# Tuning the mean nearest-neighbour distance of Si2GeC (R3m) by biaxial strain in the (0001) plane

This entry determines, by PBE calculations in VASP, the biaxial strain in the (0001) plane at which Si2GeC (R3m) attains a mean nearest-neighbour distance of 2.0413 Å within 0.0007 Å. For this question I am restricted to runs at -1.6, -0.8, 0, +0.8 and +1.6 %.

Beginning with +1.6 %, I get 2.0529 Å.
So far the result is too high. It is known that stretching a crystal usually moves its atoms apart. This points me to +0.8 %, and that run gives 2.0482 Å.
A straight line through the last two runs reaches the target at about -0.37 %. The nearest setting available is 0 %, which gives 2.0441 Å.
On a straight line through the last two runs the target lies at about -0.55 %, so I go to -0.8 %, the nearest setting on offer. It gives 2.0412 Å.
This result lies close enough to 2.0413 Å, and the search ends after four runs.